# Screening crystals that contain aluminium for a target band gap

Goal: one of 13 crystals that contain aluminium with a band gap of 4.88 eV, within 0.20 eV. Candidates are calculated singly with rSCAN in GPAW. Before these calculations, I relaxed the crystal structures with PBE.

Below, each candidate is listed with its mean atomic mass, which I already have.

| candidate | structure | mean atomic mass (u) |
|---|---|---|
| AlInSbAs | Pmm2 | 84.6 |
| Al3GaAs3P | Amm2 | 50.8 |
| AlSb | WC type | 74.4 |
| TiAlCo2 | Heusler | 48.2 |
| Al5InP3N3 | P3m1 | 32.1 |
| Al2In2SbAs2P | C2 | 73.3 |
| Sc3AlO6 | R3 | 25.8 |
| Al2InAs2P | Imm2 | 58.3 |
| AlInCu2O4 | P-3m1 | 41.6 |
| AlIn3O6 | R3 | 46.7 |
| AlBN2 | R3m | 16.5 |
| Al4InBN6 | P3m1 | 26.5 |
| Al2O3 | R3m | 20.4 |

In earlier results for crystals that contain aluminium, the band gap mostly went down when the mean atomic mass went up. This guides the search. I start with Al2In2SbAs2P, which gives 0.96 eV. Too low, so I move to a lower mean atomic mass and pick Sc3AlO6 (25.8 u). The result is 4.84 eV. With this crystal the search is complete after two runs.